Using PBE in VASP, the density of states near the Fermi level is calculated candidate by candidate until one of the 10 films that contain iron comes within 0.010 states/eV per atom of 0.431 states/eV per atom. For each candidate, the mean nearest-neighbour distance is already known from earlier calculations:

```
candidate        crystal structure                     film  mean nearest-neighbour distance (Å)
MnFe2CoNi2(001)               P2/m                   12.2 Å                               2.4297
MgFeB4(11-20)               P6/mmm                    7.5 Å                               1.9128
FeGe(10-10)                 P6/mmm                   14.3 Å                               2.4424
Fe2CoRh(001)                  Cmcm                    4.1 Å                               2.4094
FeSe(10-10)              NiAs type                    9.9 Å                               2.4404
MnFeSe2(11-20)               P-3m1                    7.6 Å                               2.4717
Fe2Ni(001)                  I4/mmm                   16.6 Å                               2.4874
Fe2Ni3(001)                   Immm                   12.6 Å                               2.4628
FeNi3(111)                       –  10 Å, Ni at the surface                               2.4671
FeNi3B2(110)                  Fmm2                    3.6 Å                               1.9427
```

Within films that contain iron, earlier results point to a higher density of states near the Fermi level for those with a larger mean nearest-neighbour distance, in most cases. This serves as a guide in the search.

The search begins with FeNi3B2(110), which gives 0.830 states/eV per atom.

That is too high, so a crystal with a smaller mean nearest-neighbour distance comes next: MgFeB4(11-20), with 1.9128 Å. It gives 0.424 states/eV per atom.

Here the search is complete. This is the crystal that matches 0.431 states/eV per atom.